**Finding the pressure at which LaInN2 (P4/mmm) reaches a set density**

The task is to find the pressure at which LaInN2 (P4/mmm) has a density of 8.15 g/cm³, within 0.03 g/cm³. The runs use PBEsol+D3 in GPAW 26.7.0. At settings other than 0, 3, 6 and 12 GPa, no runs are possible.

The first run, at 0 GPa, gives 7.56 g/cm³.

So far the result is too low, and pressure raises the density. This points to 3 GPa as the next setting. It gives 7.72 g/cm³.

Drawing a straight line through the last two results puts the target at about 11.1 GPa, so 12 GPa is run next and gives 8.14 g/cm³.

Result: 12 GPa, where the value is 8.14 g/cm³. It took three runs to get there.